At which strain along [11-20] under uniaxial stress does the mean nearest-neighbour distance of AlBPN (P-6m2) come to 1.8267 Å, within 0.0007 Å? I used PBE+D3(BJ) calculations in Quantum ESPRESSO 7.5 to find out. Only the settings -2, -1, 0, +1 and +2 % are open to calculation here.

My first run was at 0 %, and the result is 1.8228 Å.

The current value is too low. From physics, stretching a crystal usually moves its atoms apart. The next setting is therefore +2 %, and there the value is 1.8265 Å. I accepted this value, since it lies within the tolerance, and made no further runs.